## Crystals that contain cadmium with a given band gap

The band gap of 11 crystals that contain cadmium is calculated one by one with PBEsol in the unnamed plane-wave code until one comes to 0.70 eV within 0.07 eV.

The table lists the formation energy of every candidate, taken from earlier calculations.

| candidate | formation energy (eV/atom) |
|---|---|
| Zn5CdTe5O (P3m1) | -0.385 |
| Zn5Cd2Ni5 (P-3m1) | -0.008 |
| CdSn5Se6 (C2/m) | -0.443 |
| Y3CdN (Pm-3m) | -0.948 |
| ZnGaIn3CdO8 (R3m) | -1.569 |
| CdSiBi2 (I-42d) | 0.251 |
| ZnCdTe2 (Cm) | -0.384 |
| Mg2CdWO6 (Imm2) | -2.022 |
| MnCd4Te4Se (R3m) | -0.308 |
| SrCdSn2P4 (I-4) | -0.213 |
| YCd2BiBr2O4 (Pm) | -1.690 |

Within crystals that contain cadmium, earlier data link a higher formation energy with a smaller band gap in most cases. This guides the choice, and the rule is not applied beyond crystals that contain cadmium.

First candidate: Zn5CdTe5O, giving 0.00 eV.

This is too low, so a crystal with a lower formation energy is next: Y3CdN, with -0.948 eV/atom. It gives 0.00 eV.

The result falls short of the target. Next is ZnGaIn3CdO8, whose formation energy is lower at -1.569 eV/atom, and it gives 1.19 eV.

The search did not find the wanted crystal. Its formation energy should fall between -1.569 eV/atom and -0.948 eV/atom, going by the rule followed and the results from three runs. No candidate left untried lies in that interval. The closest result was for ZnGaIn3CdO8, with 1.19 eV.